Target density of states near the Fermi level of V2Se3S (P3m1): scan over biaxial strain in the (0001) plane

Calculations with LDA in CP2K were run for V2Se3S (P3m1) to find the biaxial strain in the (0001) plane giving a density of states near the Fermi level of 0.662 states/eV per atom, within 0.010 states/eV per atom. Calculations were possible only at -2, -1, 0, +1 and +2 %, so the search was restricted to these settings.

Starting at 0 %, the calculation returned 0.768 states/eV per atom.
The value was above the target. Since a single run gave no direction, we tried -2 % next, which gave 0.910 states/eV per atom.
The result moved further from the target, so the search switched direction to +1 %, giving 0.711 states/eV per atom.
From the last two runs, a linear estimate placed the target near +1.7 %. We used the closest available setting, +2 %, and obtained 0.665 states/eV per atom.
That result was close enough to 0.662 states/eV per atom, so the search stopped after four runs.

All runs made so far are collected in the following table in the order they were carried out.

| strain (%) | DOS within 0.2 eV of the Fermi level (states/eV per atom) |
|---|---|
| 0 | 0.768 |
| -2 | 0.910 |
| 1 | 0.711 |
| 2 | 0.665 |